Below, the share of Ga replaced by Sc is varied for Ga2O3 (R-3) until its mean nearest-neighbour distance lies within 0.0100 Å of 2.0195 Å. The calculations were done in the unnamed code with PBEsol. Calculations are available only at the following settings: 0, 25, 50, 75 and 100 %.

A first calculation at 100 % yields 2.0507 Å. The first run was made at an extreme setting, and the result was above the target. Only one side of the range is left to try. With 50 % the value is 1.9483 Å. A straight line through the two latest points meets the target at roughly 85 %, so the next run is at the nearest available setting, 75 %. It yields 1.9921 Å. No setting reaches the target. The neighbouring settings 75 % and 100 % give results on either side of 2.0195 Å, but neither is within the tolerance. The closer one is 75 %, with 1.9921 Å. A straight line between the two results reaches 2.0195 Å at about 87 %.

The following table gathers the runs discussed above and keeps the order in which they were made.

```
share replaced (%)  mean nearest-neighbour distance (Å)
100                                              2.0507
50                                               1.9483
75                                               1.9921
```